Which of 8 crystals with the cubic perovskite structure that contain fluorine has a maximum atomic spin moment of 1.106 μB, within 0.100 μB? We calculated the maximum atomic spin moment with PBE in VASP, one candidate at a time.

Values of the mean nearest-neighbour distance from earlier calculations are collected for all candidates in the following table.

```
candidate,mean nearest-neighbour distance (Å)
NaMnF3,2.2690
RbMnF3,2.3282
RbFeF3,2.2827
RbNiF3,2.2319
MnTlF3,2.3293
KMnF3,2.3005
CsMnF3,2.3744
CaNiF3,2.2282
```

Among crystals with the cubic perovskite structure that contain fluorine, a larger mean nearest-neighbour distance has mostly been found together with a larger maximum atomic spin moment in earlier results, and the selection of candidates was guided accordingly.

The search started with RbFeF3, whose maximum atomic spin moment comes out as 3.583 μB.

The value lies above the target. The next candidate, CaNiF3, has a smaller mean nearest-neighbour distance of 2.2282 Å and gives 1.176 μB.

The result lies within the tolerance, and this crystal is therefore the one sought.